Which of 11 crystals of three elements has an electronic permittivity of 8.56, within 0.20? We calculate the electronic permittivity one candidate at a time with r2SCAN in the unnamed plane-wave code.

Earlier calculations give the band gap for each candidate, as the table lists.

| candidate | structure | band gap (eV) |
|---|---|---|
| CdTiO3 | R3c | 3.076 |
| TiCoSb | half-Heusler | 1.201 |
| SnSiO4 | Cmmm | 3.022 |
| LuGaO3 | R-3c | 4.650 |
| LiScO2 | P6_3/mmc | 4.344 |
| La2Si2O7 | P2_1/m | 5.482 |
| AlCuS2 | R-3m | 1.787 |
| AlCuTe2 | I-42d | 1.652 |
| Zn2TeS | P-4m2 | 1.417 |
| Mg4BeSe5 | I-4 | 3.457 |
| Ba2Ag2O3 | C2/m | 2.135 |

Among crystals of three elements, a larger band gap mostly goes with a lower electronic permittivity, according to earlier results. The search uses this to pick candidates.

First we calculate Mg4BeSe5 and obtain 4.52. To bring the value up, we take Ba2Ag2O3, a crystal with a smaller band gap of 2.135 eV. The result is 4.24. Against the rule of thumb, Ba2Ag2O3 takes us further from the target. The band gap is clearly not all that counts, and we go on. We are below the target and move to a smaller band gap: TiCoSb, at 1.201 eV, yields 18.44. A linear estimate from the last two results suggests a band gap of roughly 1.851 eV. The closest remaining candidate is AlCuS2, with 1.787 eV, whose calculation yielded 6.28. The linear estimate through the last two points is a band gap of 1.677 eV. The nearest candidate still open is AlCuTe2, with 1.652 eV. The result is 8.57. This crystal meets the criterion, and the search closes.